This search determines the pressure that brings the mean nearest-neighbour distance of Ru (hcp) to 2.6236 Å, within 0.0010 Å. Calculations use PBEsol and are performed in VASP. Runs are available only at the following settings: 0, 2.5, 5, 7.5 and 10 GPa.

The initial calculation at 0 GPa yields 2.6297 Å.

As pressure usually brings the atoms closer together, a value that is too high indicates on which side to continue. The next run uses 2.5 GPa and yields 2.6238 Å.

This is within the tolerance, and the search ends.